Calculations with r2SCAN in GPAW are used to search 10 crystals that contain lead for one whose formation energy comes to -0.41 eV/atom, allowing a deviation of 0.10 eV/atom, with one candidate calculated at a time. The mean atomic mass of each candidate is already known and is listed in the table below.

```
candidate	mean atomic mass (u)
Ba2SnPbO6 (P4/mmm)	70
SiGePb2 (C2/m)	129
ZnBePb2As4 (Ama2)	99
TlPbBr3 (R-3c)	130
Be3Pb3Se4S2 (P4mm)	86
Ge3Pb2C (P3m1)	107
ZnPbSe2 (R-3m)	108
CsPbIF2 (P4/mmm)	101
Ba2Sn3PbO9 (P4/mmm)	65
SrTi3Pb2O9 (Amm2)	53
```

Earlier results for crystals that contain lead show that those with a higher mean atomic mass mostly have a higher formation energy, and this trend guides the choice of candidates. For the first candidate, Ge3Pb2C, the result is 0.55 eV/atom. Since this is too high, a crystal with a lower mean atomic mass is taken next: Be3Pb3Se4S2, with a mean atomic mass of 86 u, which gives -0.38 eV/atom. The search therefore ends with this crystal, which matches the target of -0.41 eV/atom after two runs.